At which pressure does the maximum atomic spin moment of Mn2AsBr (P3m1) reach 3.94 μB, within 0.01 μB? I answer this with HSE06 calculations in the unnamed code. All calculations start from structures relaxed with another method, rVV10. I can only run the calculations at 0, 1, 2, 3 and 4 GPa, so the answer must be picked from these settings.

My first run, at 0 GPa, gives 4.15 μB. Because the first setting was already the last one available in its direction, a value that is too high leaves me with one side to search. I pick 1 GPa and obtain 4.11 μB. I moved in the right direction but fell short, so the next run is at 2 GPa, further on. It gives 4.06 μB. Drawing a straight line through the last two results, I expect the target near 4.4 GPa. I run the closest available setting, 4 GPa, and get 3.94 μB. That is close enough to 3.94 μB, and the search ends.

I summarize the runs described so far in this table, keeping the order in which they were done.

```
pressure (GPa),max. spin moment of an atom (μB)
0,4.15
1,4.11
2,4.06
4,3.94
```